**Finding a target formation energy within crystals of space group Cm**

Which of 15 crystals of space group Cm has a formation energy of −1.13 eV/atom, within 0.10 eV/atom? The formation energy is calculated for one candidate at a time with SevenNet-0 in SevenNet 0.13.0.

As a starting point, the table below gives the volume per atom of each candidate, taken from earlier calculations.

```
candidate,volume per atom (Å³)
Ga6PN5,13.2
LaSc5Al2O12,11.9
Ga2Cd3SnO8,13.3
Si6Ge3Sn2C,20.9
GdYIn2O6,14.8
ZnAl4CdO8,10.5
Al2InBi2As,31.5
AlGa5Sb6,30.1
AlIn3As2P2,26.3
Sc2AlGaSiO8,10.7
AlGaB2N4,8.4
Hg2SeS,28.9
Ni3Sn3Sb,18.3
Si7Ge,20.8
MgCd4HgSe6,29.6
```

Among crystals of space group Cm, a larger volume per atom has mostly gone together with a higher formation energy in earlier results, and the choice of candidates is guided by this. The first candidate is Sc2AlGaSiO8, with a formation energy of −2.79 eV/atom. Since the result is too low, the next candidate should have a larger volume per atom. We choose Si6Ge3Sn2C, with 20.9 Å³, and obtain 0.21 eV/atom. A linear estimate from the last two results places the target near a volume per atom of 16.3 Å³. The closest remaining candidate is GdYIn2O6 (14.8 Å³), which yields −2.49 eV/atom. From the last two results, a linear estimate suggests a volume per atom of about 17.9 Å³. We therefore calculate Ni3Sn3Sb, whose volume per atom of 18.3 Å³ is the closest left, and obtain −0.25 eV/atom. For the wanted crystal, the guiding rule and the computed results point to a volume per atom in the range from 14.8 Å³ to 18.3 Å³. None of the candidates not yet tried lies within that range, and so the search stops after the four runs. The nearest value we obtained was −0.25 eV/atom, for Ni3Sn3Sb.